Among 13 crystals of the Cu3Au type that contain silver, we look for one with a bulk modulus of 96.1 GPa, within 5.0 GPa. Each candidate is calculated in turn, using PBEsol in VASP. The formation energy of each candidate is known from earlier calculations and is listed below.

```
candidate  formation energy (eV/atom)
AgPd3                         -0.0169
MgAg3                         -0.1734
CaAg3                         -0.1150
Ag3Pb                          0.0890
Al3Ag                          0.0197
Li3Ag                         -0.1163
AgMo3                          0.3828
NiAg3                          0.1804
LiAg3                         -0.1358
CoAg3                          0.3806
Ag3Rh                          0.2360
AlAg3                         -0.0798
Ag3Sb                          0.0124
```

We choose with a rule drawn from earlier results for crystals of the Cu3Au type that contain silver: a higher formation energy mostly means a higher bulk modulus.

We start with Ag3Rh, whose bulk modulus comes out as 149.1 GPa.

The result lies above the target. We therefore move to Ag3Sb, with a lower formation energy of 0.0124 eV/atom, and obtain 102.1 GPa.

From a straight line through the last two results, the target should lie at a formation energy of about -0.0161 eV/atom. Among the remaining crystals, AgPd3 is closest with -0.0169 eV/atom. Its result is 180.3 GPa.

The result for AgPd3 runs against the guide and away from the target, which shows that the formation energy alone does not settle the matter. The search continues. To bring the value down, we pick MgAg3, whose formation energy of -0.1734 eV/atom is lower. This yields 95.2 GPa.

So this crystal is the answer, matching 96.1 GPa closely enough.